Our task is to find a crystal. It should have a band gap of 2.65 eV, within 0.10 eV. The candidates are 11 crystals that contain nitrogen, and we calculate them one by one with r2SCAN in VASP 6.6.1. Before these calculations, the structures were relaxed. The method used for that step was PBEsol.

We already know the mean atomic mass of each candidate. They are shown in the table below.

<table>
<tr><th>candidate</th><th>structure</th><th>mean atomic mass (u)</th></tr>
<tr><td>LuGaN2</td><td>R-3m</td><td>68</td></tr>
<tr><td>Al3InN4</td><td>Pm-3m</td><td>31</td></tr>
<tr><td>AlInSb4N6</td><td>P3m1</td><td>59</td></tr>
<tr><td>WMoN</td><td>I4_1md</td><td>98</td></tr>
<tr><td>Y3AlGaN5</td><td>Cm</td><td>43</td></tr>
<tr><td>Y2AsN</td><td>P3m1</td><td>67</td></tr>
<tr><td>TaMoN2</td><td>P-3m1</td><td>76</td></tr>
<tr><td>Ta3N5</td><td>Cmcm</td><td>77</td></tr>
<tr><td>Sc3Al2InN6</td><td>P3m1</td><td>32</td></tr>
<tr><td>Al2Ga2PN3</td><td>Pm</td><td>33</td></tr>
<tr><td>YAl3N4</td><td>P3m1</td><td>28</td></tr>
</table>

The mean atomic mass is a good guide here. For crystals that contain nitrogen, earlier results show that a higher mean atomic mass mostly means a smaller band gap. We choose candidates with this in mind.

1. Our first choice is AlInSb4N6. For it we obtain 0.00 eV.
2. The value lies below the target. The next candidate should have a lower mean atomic mass. YAl3N4 has 28 u, and it gives 2.77 eV.
3. By a straight line through the last two points, the target lies near 29 u in mean atomic mass. Al3InN4 (31 u) is nearest and gives 2.71 eV.

This crystal is the one we wanted. The search ends after three runs.